This section asks which pressure gives Sc5Al3N8 (R-3m) a band gap of 0.207 eV, within 0.005 eV. Each run is an LDA calculation in FLEUR. Before these calculations, all structures were relaxed with r2SCAN. The choice is restricted to the settings 0, 4, 8 and 12 GPa, since runs are possible at these values only.

A first calculation at 0 GPa yields 0.313 eV. With the first run already at an end of the range and its value too high, there was just one direction left to go. Moving that way to 8 GPa gave 0.242 eV. A linear estimate through the two most recent results points to about 11.9 GPa. At 12 GPa, the nearest setting available, we get 0.208 eV. With the result inside the tolerance around the target of 0.207 eV, the search is complete.

For reference, every run described above is collected in the following table, in the order it was carried out.

| pressure (GPa) | band gap (eV) |
|---|---|
| 0 | 0.313 |
| 8 | 0.242 |
| 12 | 0.208 |